### How the strain along [001] under uniaxial stress controls the band gap of YAlO3 (Imma)

Here the task is to find which strain along [001] under uniaxial stress gives YAlO3 (Imma) a band gap of 4.40 eV, within 0.01 eV, and PBEsol calculations in VASP do the work. We're limited here, because the only settings available for a run are -0.75, 0, +0.75 and +1.5 %.

Beginning at 0 %, the result is 4.34 eV.

Too low, but one run alone doesn't show the direction, so we try −0.75 % next and get 4.40 eV. So we have hit the target of 4.40 eV within the tolerance, and it took two runs in total.